Among 12 crystals that contain nickel, I'm looking for one whose mean nearest-neighbour distance comes to 1.9577 Å, within 0.0200 Å. Method: SevenNet-l3i5 in SevenNet, one candidate per run. For reference, the mean atomic mass of each candidate, known beforehand:

\begin{tabular}{lr}
\hline
candidate & mean atomic mass (u) \\
\hline
NiAuSn4 (P4/mmm) & 121.75 \\
Co2Ni2Si3Ge (Pm) & 49.02 \\
Ni2AgSn (Heusler) & 85.99 \\
La2NiSi3 (P-6m2) & 70.13 \\
NiPtSiGe (P2\_1/m) & 88.62 \\
Al2Ni2Cu3Ag (Pmm2) & 58.73 \\
FeNiB2 (Pmc2\_1) & 34.04 \\
MnNi (Amm2) & 56.82 \\
NiMo (CsCl type) & 77.32 \\
MnNiSb2 (P-3m1) & 89.29 \\
FeNiMo4B4 (C2/m) & 54.16 \\
La2TiNiO6 (Fm-3m) & 48.04 \\
\hline
\end{tabular}

Past results on crystals that contain nickel point one way. A higher mean atomic mass usually comes with a larger mean nearest-neighbour distance, and that helps decide what to try.

First candidate: La2NiSi3. Its mean nearest-neighbour distance comes out at 2.6335 Å.

That's too high, so next is a crystal with a lower mean atomic mass: FeNiB2, at 34.04 u. It gives 1.9538 Å.

So FeNiB2 it is, with 1.9538 Å, close enough to 1.9577 Å. That took two runs.